Aim: find the biaxial strain in the (001) plane at which ZrTiO4 (I-4m2) has a strain normal to the plane of −1.1 %, within 0.2 %. Method: PBE, run in VASP. Runs are possible only at -1.6, -0.8, +0.8 and +1.6 %.

A first run is made at −0.8 %. It gives 1.1 %. So far the result is too high. It is known that a crystal that is stretched in a plane usually gets thinner across it. The search therefore moves to +1.6 %, which gives −2.0 %. A straight line through the two latest points meets the target at roughly +0.90 %. Next is +0.8 %, the nearest available, giving −1.0 %. The result is within the tolerance. The search is complete after three runs.